**Tuning the mean nearest-neighbour distance of GaAs (zinc blende) by biaxial strain in the (110) plane**

We seek the biaxial strain in the (110) plane for which the mean nearest-neighbour distance of GaAs (zinc blende) equals 2.5122 Å within 0.0020 Å. The calculations are done with GFN1-xTB using tblite 0.8.0. Calculations could be carried out at -1.2, 0, +1.2 and +2.4 % and at no other settings.

The starting point is 0 %. It gives 2.5010 Å.

The value obtained so far is too low. Since stretching a crystal usually moves its atoms apart, the search moves to +2.4 %. This run gives 2.5112 Å.

The result falls within the tolerance. In total, the search took two runs.